Which of 10 crystals that contain indium has a band gap of 1.7 eV, within 0.1 eV? Candidates are calculated one after another with GLLB-SC in GPAW. Structural relaxation preceded these calculations and was done with r2SCAN. Known values of mean atomic mass for all candidates are listed below.

| candidate | structure | mean atomic mass (u) |
|---|---|---|
| InTlSe2 | I4/mcm | 119.3 |
| Cs2LiInCl6 | R-3m | 60.0 |
| InP | zinc blende | 72.9 |
| AlIn2P3 | Imm2 | 58.3 |
| Al2GaInP4 | Amm2 | 45.3 |
| In2Se3 | Pnma | 93.3 |
| AlInAs2 | I-42d | 72.9 |
| AlGa2In3P6 | Pm | 58.1 |
| AlInAsP | P3m1 | 61.9 |
| Ba4NbInO8 | C2/m | 63.2 |

For crystals that contain indium, earlier results show that the band gap is mostly smaller where the mean atomic mass is higher. This rule guides which candidate comes next.

The first candidate is Ba4NbInO8, with a band gap of 4.3 eV. Too high a value calls for a higher mean atomic mass. The candidate In2Se3, with 93.3 u, is calculated next and gives 1.9 eV. Since the result exceeds the target, InTlSe2 follows, its mean atomic mass being higher at 119.3 u. The result is 1.7 eV. With 1.7 eV, InTlSe2 meets the target of 1.7 eV. The search took three runs.